## Selecting from crystals that contain tungsten by formation energy

The task is to find, among 15 crystals that contain tungsten, the one with a formation energy of −0.74 eV/atom within 0.04 eV/atom. Calculations with rev-vdW-DF2 in Quantum ESPRESSO treat the candidates one by one. Below, the table shows the mean atomic mass of each candidate, available beforehand.

```
candidate,structure,mean atomic mass (u)
WMo3Se8,Imm2,91.95
W3MoTeSe7,P3m1,110.66
ReWTe3S,P3m1,130.82
TiAlW,P-6m2,86.23
WMo3Te5Se3,Pm,112.22
W3MoTe3S5,Pm,99.21
WTeSe,Pnma,130.14
VReW2S8,Imm2,71.78
W2Te3Se,Imm2,138.24
Zr2W2TeSe7,P3m1,102.54
VWMo2S8,Imm2,56.93
Hf3WTe6Se2,P3m1,136.90
WMoTeS3,P3m1,83.93
TaNbW2Se8,P-6m2,106.11
WSeS,P6_3mc,98.29
```

The search relies on a trend from earlier results for crystals that contain tungsten: where the mean atomic mass is higher, the formation energy is mostly higher as well. The first candidate is W3MoTe3S5. Its formation energy is −0.62 eV/atom. The result exceeds the target. The search moves to a lower mean atomic mass and takes WMo3Se8 (91.95 u), which gives −0.65 eV/atom. The last two results, joined by a straight line, point to a mean atomic mass of about 70.17 u. VReW2S8 (71.78 u) lies nearest and gives −0.96 eV/atom. A straight line through the last two results puts the target at a mean atomic mass of about 86.09 u. Among the remaining candidates, TiAlW comes nearest (86.23 u) and gives −0.06 eV/atom. A linear estimate from the last two results places the target near a mean atomic mass of 75.31 u. The closest candidate left is WMoTeS3, at 83.93 u, which yields −0.76 eV/atom. This crystal meets the target of −0.74 eV/atom, so no further candidate follows.